To find the biaxial strain in the (10-10) plane that gives AlInO3 (R32) a density of 5.991 g/cm³ (within 0.010 g/cm³), I ran VASP with PBEsol at several settings. The calculations can only be done at -2, -1, 0, +1 and +2 %, so those are the values to pick from.

The first run, at 0 %, gave 5.952 g/cm³. So far the value is too low. Since stretching a crystal usually lowers its density, the next setting should be -2 %. It gives 6.091 g/cm³. From the last two runs, a linear estimate gives roughly -0.6 %. So I ran -1 %, the nearest setting. That gave 6.021 g/cm³. Between -1 % and 0 % there is no other setting. The target of 5.991 g/cm³ is between their results, yet neither is within the tolerance. So I stop here. The closest is -1 %, at 6.021 g/cm³. Interpolating gives about -0.6 %.

This table sums up the runs above, in order.

| strain (%) | density (g/cm³) |
|---|---|
| 0 | 5.952 |
| -2 | 6.091 |
| -1 | 6.021 |